Target: a mean nearest-neighbour distance of 1.981 Å, within 0.020 Å. Candidates: 11 crystals of four elements. Each is calculated in turn with PBE in SIESTA. The mean atomic mass is available for all candidates. The table shows it.

| candidate | mean atomic mass (u) |
|---|---|
| Ni2Pd2Si3Ge (Pm) | 60.89 |
| ScAuTeS (R3m) | 100.40 |
| TiNiSiGe (Pm) | 51.82 |
| BaHf2SnO6 (P4/mmm) | 70.90 |
| Ti2TaVSi4 (Pmm2) | 55.00 |
| Sr2MgReS6 (Fm-3m) | 57.81 |
| MgScGaO4 (R3m) | 29.00 |
| SrTiAl2O6 (P4/mmm) | 28.54 |
| Cs2NaBiF6 (Fm-3m) | 61.18 |
| Ca2TiTaO6 (Fm-3m) | 40.50 |
| ZrHfGe2O6 (P4/mmm) | 51.10 |

Earlier results cover crystals of four elements. Within this group, the mean nearest-neighbour distance is mostly larger when the mean atomic mass is higher. This trend guides the next choice. The search starts with Ni2Pd2Si3Ge. The calculated mean nearest-neighbour distance is 2.362 Å. The value lies above the target. So the next candidate should have a lower mean atomic mass. MgScGaO4 is chosen, at 29.00 u. Its result is 2.000 Å. This is the crystal looked for. The search concludes.